# WSe2 (P6_3/mmc): adjusting biaxial strain in the (0001) plane to reach a set volume per atom

To find the biaxial strain in the (0001) plane at which the volume per atom of WSe2 (P6_3/mmc) comes to 19.660 Å³ within 0.050 Å³, we ran PET-OMat-S+D3(BJ) calculations in UPET. Runs were only possible at -3.6, -2.4, -1.2 and 0 %.

At 0 %, the first calculation gave 19.995 Å³. Because stretching a crystal usually gives it more volume and the last result was too high, the next setting followed directly: -2.4 %. Its run gave 19.313 Å³. A straight line through the last two runs reached the target at about -1.2 %. The nearest available setting was -1.2 %, which gave 19.660 Å³. That result met the target of 19.660 Å³, and no further runs were made.